Here the task is to tune the pressure until the band gap of SrCaZrHfO6 (F-43m) is 3.55 eV, within 0.01 eV. The runs are done with PBEsol in VASP 6.6.1. The available runs cover 0, 3, 6 and 12 GPa, and no other settings.

Starting at 3 GPa, we obtain 3.48 eV. The value lies below the target, and one run alone does not show the direction. So we also calculate at 0 GPa and get 3.45 eV. A straight line through the last two runs reaches the target at about 10.0 GPa. The nearest available setting is 12 GPa, which gives 3.55 eV. That is close enough to the target of 3.55 eV, and we stop after three runs.